Picking a candidate from crystals of space group Cm that contain nitrogen with a given minimum direct gap

Out of 11 crystals of space group Cm that contain nitrogen, the goal is one with a minimum direct gap of 4.459 eV, within 0.070 eV. Candidates are calculated one after another with rSCAN in VASP. The crystal structures were relaxed beforehand with PBEsol, not with the method used for these values. The mean atomic mass of each candidate, known in advance, is listed here.

\begin{tabular}{lr}
\hline
candidate & mean atomic mass (u) \\
\hline
AlGa2P2N & 40 \\
ScGa2BN4 & 31 \\
Y2ScBN4 & 36 \\
Al7GaN8 & 23 \\
YSc4In2N7 & 43 \\
AlIn3N4 & 53 \\
YSc3GaN5 & 36 \\
ScIn2BN4 & 43 \\
YSc3InN5 & 41 \\
Al3Ga3InN7 & 36 \\
Ga5InN6 & 46 \\
\hline
\end{tabular}

For crystals of space group Cm that contain nitrogen, previous results suggest that the mean atomic mass and the minimum direct gap tend to move in opposite directions. So a candidate with a higher mean atomic mass is likely to have a smaller minimum direct gap.

I started with Y2ScBN4, which gives 2.236 eV. The result is below the target, so I moved to a crystal with a lower mean atomic mass, namely Al7GaN8 (23 u). That gives 4.441 eV. So this crystal is the one, found after two runs.